At what biaxial strain in the (0001) plane does the density of La5YO9 (R3) reach 6.295 g/cm³, within 0.007 g/cm³? Calculations with SevenNet-0 in SevenNet are used to answer this. Calculations are available only at 0, +1.2, +2.4 and +3.6 %.

At 0 %, the first run yields 6.354 g/cm³.

So far the value is too high. The next setting, +1.2 %, is chosen on the side indicated by the fact that stretching a crystal usually lowers its density, and it gives 6.298 g/cm³.

The target value 6.295 g/cm³ is reached within the tolerance, which ends the search.